We look among 9 crystals that contain nitrogen for one with an effective electron mass of 0.329 mₑ, within 0.030 mₑ. The candidates are calculated one after the other with PBEsol, using VASP. All structures had first been relaxed with PBE, and the calculations were then done on them. Earlier calculations give the minimum direct gap for every candidate, as set out in the following table.

| candidate | structure | minimum direct gap (eV) |
|---|---|---|
| Zn2GeSnN4 | Pc | 0.737 |
| Sc3InN4 | R-3m | 1.592 |
| ZrTi5N4O6 | Cm | 1.638 |
| Hf3Si3N8 | Imm2 | 1.342 |
| ScAlIn2N4 | P-42m | 1.471 |
| GaN | wurtzite | 1.673 |
| Ge5SnN8 | I-4 | 1.078 |
| Sc4In3N7 | C2/m | 1.648 |
| Sc2AlGaN4 | Pmm2 | 1.784 |

The choice is guided by earlier results for crystals that contain nitrogen, in which those with a larger minimum direct gap mostly have a larger effective electron mass as well. The first candidate is Zn2GeSnN4, whose effective electron mass comes out as 0.093 mₑ. Since the value falls short of the target, the next candidate should have a larger minimum direct gap. This is Ge5SnN8, at 1.078 eV, which yields 0.154 mₑ. The result is below the target. We therefore move to a larger minimum direct gap and take Hf3Si3N8 (1.342 eV), which gives 0.479 mₑ. This brings the search to a close after three runs. The target was 0.329 mₑ, and the results indicate that the wanted crystal should have a minimum direct gap between 1.078 eV and 1.342 eV. Since no untried candidate lies between these values, nothing further is computed. The best approach came from Hf3Si3N8, at 0.479 mₑ.